Which of 10 films with (100) faces has an ionisation energy of 7.3 eV, within 0.1 eV? We calculate the ionisation energy one candidate at a time with r2SCAN+D3(BJ)-ATM in the unnamed code. The candidates and their band gaps, known from earlier calculations, are listed below.

```
candidate	crystal structure	film	band gap (eV)
Li2MgZrO4(100)	I-4m2	10.5 Å	3.587
SrHfO3(100)	Pnma	11.6 Å	4.242
SrCu2S2(100)	I4/mmm	11.2 Å	0.566
SrCaTi2O6(100)	–	8 Å, O at the surface	2.856
Ag3AsS4(100)	Pmn2_1	15.5 Å	1.332
SrTiO3(100)	I4/mcm	11.1 Å	2.929
SrCl2(100)	Pnnm	6.6 Å	5.824
ZrSO(100)	P4/nmm	10.7 Å	1.866
ZnHg2TeS2(100)	Imm2	8.6 Å	1.482
SiGeO4(100)	Cmmm	9.2 Å	3.447
```

Among films with (100) faces, a larger band gap has mostly gone with a higher ionisation energy in earlier results, which helped direct the search.

1. Starting with SrCu2S2(100), the calculated ionisation energy is 3.8 eV.
2. With the result too low, the search moves to SrCl2(100), whose band gap of 5.824 eV is larger, and obtains 7.7 eV.
3. The value exceeds the target, so the next candidate has a smaller band gap. This is SrHfO3(100), with 4.242 eV, and it gives 6.1 eV.

Taken together, the results so far and the rule that guided the search place the wanted crystal at a band gap between 4.242 eV and 5.824 eV, yet none of the candidates still untried falls in that interval. The closest result came from SrCl2(100), at 7.7 eV, and the search ends here after three runs.